**Selecting from crystals that contain aluminium by band gap**

Among 12 crystals that contain aluminium, one with a band gap of 0.690 eV, within 0.100 eV, is sought. The band gap is obtained with PBE in VASP, one candidate per run. Earlier calculations give the formation energy for every candidate, as shown in the following table.

| candidate | formation energy (eV/atom) |
|---|---|
| AlSb (Immm) | 0.060 |
| Al4SbP3 (Amm2) | -0.446 |
| AlIn5P6 (P-4m2) | -0.290 |
| LiAlSi2O6 (C2/c) | -2.789 |
| AlGaIn2P4 (R3m) | -0.347 |
| AlAuN2 (R3m) | 0.207 |
| Mg6Al3BS12 (Pm) | -1.173 |
| Al3WN4 (P-6m2) | -0.676 |
| AlGa3P2N2 (P3m1) | -0.328 |
| YScAl2N4 (Cmmm) | -1.189 |
| Sc2TiAlO6 (R32) | -3.001 |
| Al2Ga3In3N8 (Cm) | -0.407 |

The candidates are crystals that contain aluminium. For such crystals that contain aluminium, earlier results link a higher formation energy with a smaller band gap in most cases. The choice relies on this link. AlSb is calculated first and gives 0.000 eV. Since the value is below the target, a crystal with a lower formation energy is chosen next. This is Al2Ga3In3N8 (-0.407 eV/atom), which gives 0.753 eV. This crystal meets the target, which ends the search.